Goal: find the pressure at which WMoTe2S2 (P-6m2) has a minimum optical phonon frequency of 39.74 cm⁻¹, within 0.70 cm⁻¹. We use PBE+D3(BJ) calculations in VASP 6.6.1. The data set covers 0, 2, 4 and 6 GPa and no other settings.

The first run, at 0 GPa, gives 29.68 cm⁻¹.

The first result, from an end setting, was too low. Settings on one side are all that is left. We try 4 GPa next. The result is 40.23 cm⁻¹.

This is close enough to 39.74 cm⁻¹. The search is complete.

For exactly 39.74 cm⁻¹, interpolation between the runs gives about 3.81 GPa.